The question here is which of 10 films with (0001) faces has a work function of 5.606 eV, within 0.060 eV, where the work function is calculated with PBEsol in VASP one candidate at a time. Below is the mean nearest-neighbour distance of every candidate as obtained in earlier calculations.

```
candidate         crystal structure                     film  mean nearest-neighbour distance (Å)
In2Pt3(0001)               P6_3/mmc                   13.7 Å                                 2.72
YAl3(0001)                 P6_3/mmc                    9.1 Å                                 2.83
MgCd3(0001)                       –  10 Å, Mg at the surface                                 3.06
AgAu2(0001)                       –  14 Å, Au at the surface                                 2.86
Mg15Zn2Ag3(0001)                  –  12 Å, Zn at the surface                                 2.97
Pd2Pt(0001)                   P-3m1                    6.7 Å                                 2.74
Mg3Au(0001)                P6_3/mmc                    8.5 Å                                 2.74
CdAg3(0001)                P6_3/mmc                    4.7 Å                                 2.88
MgNi4S6(0001)                   R-3                   10.7 Å                                 2.24
Sc2S2O(0001)                      –    7 Å, S at the surface                                 2.32
```

Among films with (0001) faces, a larger mean nearest-neighbour distance has mostly gone together with a smaller work function in earlier results. We use this to choose the next candidate. Starting with MgCd3(0001), the work function is 4.071 eV. Below target. The next choice is In2Pt3(0001), with a smaller mean nearest-neighbour distance of 2.72 Å. Its result is 4.888 eV. Below target. A candidate with a smaller mean nearest-neighbour distance is taken: Sc2S2O(0001), mean nearest-neighbour distance = 2.32 Å, giving 5.641 eV. That matches the target of 5.606 eV closely enough, and this crystal is the one the search was after.